The aim is to find the biaxial strain in the (0001) plane that brings the strain normal to the plane of ZrTiN2 (P-6m2) to -0.314 %, within 0.050 %. Each run is a PET-MAD-S 1.6 calculation in UPET. For reference, the available settings are -1.5, -0.75, +0.75 and +1.5 %, and no others.

The first run, at +1.5 %, gives -0.590 %. So far the result is too low, and a crystal that is stretched in a plane usually gets thinner across it. The search therefore continues with +0.75 %, and the value becomes -0.296 %. That is close enough to the target of -0.314 %, and the search stops here. For reference, interpolating the results gives about +0.796 % as the setting for exactly -0.314 %.